For ZnCd4S5 (Cm), the lattice parameter a depends on share of S replaced by Se. The aim is a value of 13.522 Å, within 0.030 Å. The calculations are done with PBEsol in GPAW. The settings at which a calculation may be performed are restricted to 0, 20, 60, 80 and 100 %.

The search begins at 60 %. There the value is 13.828 Å.

The value is too high. With one run, the direction is open. A second run at 0 % yields 13.418 Å.

The last two runs give a straight line. That line hits the target at roughly 15 %. So the next run is at 20 %. It yields 13.526 Å.

This result is within the tolerance. In total the search used three runs.